Searching among crystals of four elements for a given transverse speed of sound

The goal is a transverse speed of sound of 2.11 km/s, to within 0.07 km/s, among 8 crystals of four elements. Candidates are calculated one after another with PBEsol+U in the unnamed plane-wave code. The table gives the known mean atomic mass of every candidate.

```
candidate           mean atomic mass (u)
KLaSn2O6 (P4/mmm)                  51.14
Mg3Zn2CdSe6 (P31m)                 65.83
Ba2ZrSnO6 (P4/mmm)                 58.06
AlGaCu2Te4 (I-4)                   91.77
BaCaZr2O6 (Fm-3m)                  45.59
Ba2ZrHfO6 (P4/mmm)                 64.04
KLaZr2O6 (P4/mmm)                  45.64
HfTiPb2O6 (P4mm)                   73.68
```

Earlier results for crystals of four elements show that those with a higher mean atomic mass mostly have a lower transverse speed of sound. This guides the choice of candidates.

KLaSn2O6 comes first and gives 3.72 km/s.

Since that is too high, HfTiPb2O6, with a higher mean atomic mass of 73.68 u, is next. Result: 2.26 km/s.

The result is above the target. We move to a higher mean atomic mass and take AlGaCu2Te4 (91.77 u), which gives 2.13 km/s.

This is the crystal that was looked for. Total: three runs.